# The band gap of crystals of space group P-62m that contain tellurium and the search for a target value

Among 8 crystals of space group P-62m that contain tellurium, which one has a band gap of 0.661 eV to within 0.040 eV? We calculate the band gap with PBEsol in the unnamed plane-wave code, taking one candidate at a time.

The following table gives the volume per atom for each candidate. All values come from earlier calculations.

| candidate | volume per atom (Å³) |
|---|---|
| Hf5TiTe6 | 22.36 |
| Na5AgTe3 | 32.30 |
| K5AgTe3 | 42.48 |
| CoSb6Te2 | 25.61 |
| HfTiTe2 | 21.71 |
| Zr6TeSe5 | 19.93 |
| Cs5AgTe3 | 52.33 |
| Rb5AgTe3 | 47.32 |

Earlier results for crystals of space group P-62m that contain tellurium show that those with a larger volume per atom mostly have a larger band gap. We use this to guide the choice among the candidates.

For K5AgTe3, the first candidate, the calculation yields 1.182 eV.

This is too high, so the next candidate should have a smaller volume per atom. We take Na5AgTe3, with a volume per atom of 32.30 Å³, and obtain 0.670 eV.

This value lies within the tolerance of the target, so this crystal is the one we were looking for.